The task is to find the biaxial strain in its plane at which the mean nearest-neighbour distance of Sb2TeSeS (single layer) reaches 2.8787 Å, within 0.0020 Å. r2SCAN+D3(BJ) calculations in GPAW provide the answer. The available runs cover 0, +1.5, +3 and +4.5 % and no settings in between.

The first run, at 0 %, gives 2.8500 Å. The current result is too low, and stretching a crystal usually moves its atoms apart. The search therefore tries +3 % next and obtains 2.8777 Å. That result meets the tolerance, and the search ends after two runs.